### Finding the pressure that gives Ti2AlAuO6 (Pmm2) the wanted minimum direct gap

This memo describes a search for the pressure at which Ti2AlAuO6 (Pmm2) has a minimum direct gap of 0.95 eV, within 0.03 eV. Each run is a calculation with PBE in GPAW 26.7.0. All calculations used structures that had been relaxed beforehand with PBEsol. Only the settings 0, 5, 10 and 15 GPa can be used for the calculations.

The search begins at 0 GPa. The result is 1.42 eV.

The starting setting sat at the edge of what is available, and the value it produced is too high. That leaves only settings on one side. Running 10 GPa next gives 0.95 eV. With 0.95 eV at 10 GPa, the target of 0.95 eV is met after two runs.